The question is which share of Sr replaced by Ba gives SrAlSiH (P3m1) a maximum zone-centre vibration frequency of 1221.00 cm⁻¹, to within 2.00 cm⁻¹. I answered it with PBEsol calculations in Quantum ESPRESSO. Runs are only available at 0, 33.3, 66.7 and 100 %.

A first run at 0 % gives 1192.64 cm⁻¹.

The value from the first run, at the edge of the available settings, is too low. That leaves one direction only, and 66.7 % gives 1219.62 cm⁻¹.

That meets the target of 1221.00 cm⁻¹ within the tolerance, so no further runs are needed.